## A search among crystals of space group Pm for a prescribed shear modulus

The aim is to identify, from 11 crystals of space group Pm, a crystal whose shear modulus equals 31.3 GPa with a tolerance of 3.0 GPa. Candidates are calculated one after another with PET-OMAD-S in UPET.

The volume per atom of each candidate, known from earlier calculations, is listed below.

| candidate | volume per atom (Å³) |
|---|---|
| Zn2Pb2Te3S | 29.1 |
| ZnAl2SnN4 | 11.9 |
| ZnIn2SnN4 | 14.5 |
| AlGa3In4N8 | 13.2 |
| ZrTi3Si4 | 15.3 |
| Al10Sb5As2P3 | 24.9 |
| YScIn2N4 | 12.6 |
| Zn3In2Si3N8 | 11.6 |
| ZnGa2SnN4 | 12.4 |
| Si3Ge3Sn2 | 24.4 |
| Al4Ga5InSb10 | 29.4 |

Previous results for crystals of space group Pm reveal an inverse correlation: those with a larger volume per atom mostly exhibit a lower shear modulus. This informs the order of evaluation.

1. The first candidate, Zn3In2Si3N8, gives a shear modulus of 81.4 GPa.
2. As this exceeds the target, a crystal with a larger volume per atom is chosen next: Si3Ge3Sn2, with 24.4 Å³, which gives 31.8 GPa.

Agreement with 31.3 GPa is achieved within the tolerance, identifying this crystal as the one sought.